Pressure and the band gap of Li3P (P6_3/mmc)

For Li3P (P6_3/mmc), the pressure is sought that gives a band gap of 0.43 eV to within 0.02 eV. Each setting is evaluated with WC in Elk 10.4.9. The calculations start from structures previously relaxed with r2SCAN. Runs can be carried out at 0, 3, 6, 9 and 12 GPa, and at no other settings.

For the first run, at 0 GPa, the value obtained is 0.64 eV. Because the opening run at the extreme end of the range already produced a value above the target, the search could move in one direction only. At 3 GPa the result was 0.53 eV. Drawing a straight line through the two most recent results puts the target near 5.7 GPa. The closest setting that can be used, 6 GPa, yields 0.44 eV. This lies within the tolerance, and the search ends.